We want to find the share of Ag replaced by Li at which AgCl (rock salt) has a shear modulus of 13.3 GPa, within 0.8 GPa. The runs are done with PBEsol in VASP. Keep in mind that calculations are available only at 0, 25, 50, 75 and 100 %, so the answer has to be one of these settings.

A first run at 100 % gives 23.9 GPa. Result of the first run, at an extreme setting: too high. Settings on one side are therefore excluded, and 75 % is run next. It gives 16.9 GPa. Not far enough yet. A run further along, at 50 %, yields 13.1 GPa. The target is met within the tolerance, and the search is complete.